I sought the strain along [001] under uniaxial stress at which the uniaxial stress of Mg2SiSnN4 (I-4) comes to −0.9 GPa with a tolerance of 0.2 GPa, running PBEsol calculations in Quantum ESPRESSO 7.5 at several settings. The available data are limited to the settings -2, -1, +1 and +2 %.

The first run, at −2 %, gives −1.5 GPa. The value so far is too low. Since more stretching needs more tensile stress, I move to +1 %, which gives 0.8 GPa. From the last two runs, a linear estimate puts the target at roughly −1.2 %. At −1 %, the nearest available setting, the result is −0.8 GPa. With this result inside the tolerance, no further runs are needed. The search took three runs.

The following table gathers the runs described above in the order in which they were made.

| strain (%) | uniaxial stress (GPa) |
|---|---|
| −2 | −1.5 |
| 1 | 0.8 |
| −1 | −0.8 |